## Locating a prescribed minimum direct gap within a set of films that contain gallium

The search covers 8 films that contain gallium. The target is a minimum direct gap of 3.00 eV with a tolerance of 0.05 eV, and each candidate is calculated singly with PBEsol in Quantum ESPRESSO 7.5.

The table below lists the mean nearest-neighbour distance for each candidate. These values come from earlier calculations.

```
candidate         crystal structure                     film  mean nearest-neighbour distance (Å)
Al5Ga2N7(110)                     –  11 Å, Ga at the surface                                 1.87
Ga2InN3(100)                 Cmc2_1                   14.9 Å                                 1.95
Al3GaO6(11-20)                  R-3                    4.8 Å                                 1.76
GaInO3(11-20)                   R3c                    5.3 Å                                 1.95
GaP(11-20)                 wurtzite                    5.7 Å                                 2.33
GaIn2AsP2(11-20)               P3m1                    4.1 Å                                 2.42
GaSb(10-10)                wurtzite                    7.5 Å                                 2.61
GaAgTe2(110)                  I-42d                   11.1 Å                                 2.63
```

Earlier work on films that contain gallium links the mean nearest-neighbour distance to the minimum direct gap inversely. Where the mean nearest-neighbour distance is larger, the minimum direct gap mostly falls. This guides the selection. The first candidate is GaP(11-20). Its minimum direct gap comes out as 1.45 eV. The target lies above this value. The next crystal should have a smaller mean nearest-neighbour distance, and Al3GaO6(11-20), at 1.76 Å, is chosen. Its result is 3.01 eV. This is the crystal that was looked for. No further candidate needs to be examined.